Which biaxial strain in the (100) plane gives GaAlN2 (Cm) an effective hole mass of 0.605 mₑ? The tolerance is 0.004 mₑ. Runs with r2SCAN in VASP settle this. Each run must use one of the settings -0.75, 0, +0.75 and +1.5 %.

At -0.75 % the result is 0.646 mₑ.

The first setting tried was the outermost one available. The value it produced was too high. Only one direction is left open. The next run uses +0.75 % and returns 0.571 mₑ.

A straight line through the two latest points reaches the target at roughly +0.07 %. The setting 0 % comes closest. The run there gives 0.605 mₑ.

This is close enough to the target. No further runs are needed.